# Finding a target shear modulus among crystals that contain phosphorus

This page records a search among 10 crystals that contain phosphorus for a shear modulus of 45.5 GPa, within 1.0 GPa. Each candidate is calculated in turn with PBE+D3(BJ) in CP2K.

Values of formation energy, known for each candidate from previous calculations, are summarised in the following table.

```json
[
  {"candidate": "CdSnBiP (R3m)", "formation energy (eV/atom)": 0.05},
  {"candidate": "In2PN (P-4m2)", "formation energy (eV/atom)": 0.04},
  {"candidate": "SnP (rock salt)", "formation energy (eV/atom)": -0.07},
  {"candidate": "Al4AsP3 (Amm2)", "formation energy (eV/atom)": -0.56},
  {"candidate": "AlInAsP (Pmm2)", "formation energy (eV/atom)": -0.34},
  {"candidate": "InP (zinc blende)", "formation energy (eV/atom)": -0.23},
  {"candidate": "Al2AsP (Pmn2_1)", "formation energy (eV/atom)": -0.53},
  {"candidate": "AlPTe2S2 (C2)", "formation energy (eV/atom)": -0.30},
  {"candidate": "Al2PN (Pmn2_1)", "formation energy (eV/atom)": -0.81},
  {"candidate": "In4SbP3 (I-42m)", "formation energy (eV/atom)": -0.14}
]
```

For crystals that contain phosphorus, earlier results indicate that the shear modulus is mostly lower when the formation energy is higher. This trend was applied when selecting candidates.

For In2PN, the first candidate, a shear modulus of 34.4 GPa is calculated.

Since the value is too low, a lower formation energy is looked for. In4SbP3 (-0.14 eV/atom) is chosen and gives 27.3 GPa.

The rule of thumb is not followed by In4SbP3, whose result lies further from the target. Other factors than the formation energy must play a part, and the search is continued. Since the value is too low, a lower formation energy is looked for. Al2AsP (-0.53 eV/atom) is chosen and gives 45.2 GPa.

With this, the sought crystal is found, and no further candidates were calculated.